PW91 calculations in SIESTA locate the biaxial strain in the (0001) plane that gives AlGa5As6 (P3m1) a minimum direct gap of 0.860 eV, within 0.030 eV. The crystal structures come from an earlier relaxation with PBEsol. The setup permits calculations at -2.4, -1.2, 0, +1.2 and +2.4 % and at no other settings.

The first run, at 0 %, gives 0.709 eV.
With the value too low and only one run done, we test +1.2 % to find the direction. It returns 0.467 eV.
A linear estimate from the last two results points to roughly −0.7 %, so the next run goes to −1.2 %, the closest available setting, and returns 0.814 eV.
The step helps but does not reach the target. The next run, at −2.4 %, gives 0.878 eV.
This lies within the tolerance around the target of 0.860 eV, so the search stops after four runs.
An interpolation between runs puts the exact value of 0.860 eV near −2.06 %.